Target density for HfNb2N3 (I4/mmm): search over biaxial strain in the (110) plane

The aim is to find the biaxial strain in the (110) plane at which the density of HfNb2N3 (I4/mmm) reaches 10.260 g/cm³, within 0.010 g/cm³. This is determined by calculations with PBEsol in the unnamed code. Calculations are available only at the following settings: 0, +0.5, +1 and +1.5 %.

At 0 %, the first run yields 10.345 g/cm³. It is known that stretching a crystal usually lowers its density. As the value was too high, the search moved to +0.5 %, and the result was 10.263 g/cm³. The result agrees with the target of 10.260 g/cm³ within the tolerance, so no further runs were made.